Which of 12 crystals of three elements has a volume per atom of 11.2 Å³, within 0.6 Å³? We calculated the volume per atom with vdW-DF3-opt2 in Quantum ESPRESSO, one candidate at a time. For all candidates, the mean atomic mass is known in advance, as listed below.

```
candidate  structure  mean atomic mass (u)
CaSnSe2       P4/mmm                  79.2
B4As3N         P-43m                  35.3
ZnMoO4        I4_1/a                  37.6
AgPd2Sn       P4/mmm                 109.9
AgNbO3          P4mm                  49.8
Bi2Sb2O3        R-3m                 101.4
Li2GeSe3          Cm                  53.9
HgCdSe2        P-4m2                 117.7
ZrTi3Ge2        I4mm                  63.3
VPdPt           Pmmn                 117.5
LiIO3           P6_3                  36.4
Ba3AlO5       I4/mcm                  57.7
```

Earlier results establish a tendency within crystals of three elements: those with a higher mean atomic mass mostly have a larger volume per atom. The candidates were chosen with this in mind.

For LiIO3, the first candidate, the calculation yields 12.9 Å³. The value lies above the target. The next candidate, B4As3N, has a lower mean atomic mass of 35.3 u and gives 11.6 Å³. As this value matches the target within the tolerance, the search ends with this crystal, after two runs in total.